NaF (rock salt): finding the strain along [110] under uniaxial stress for a given band gap

Target: a band gap of 6.013 eV for NaF (rock salt), within 0.003 eV. Variable: strain along [110] under uniaxial stress. Method: PBE in ABINIT. Runs can be made only at -2, -1, 0, +1 and +2 %. Settings in between cannot be run.

At 0 %, the first run gives 6.003 eV. This is too low. One run does not show the direction. A second run at +1 % gives 5.959 eV. The value moved away from the target. A run on the other side, at -1 %, gives 6.012 eV. The target was 6.013 eV. This result is within the tolerance, so the search ends.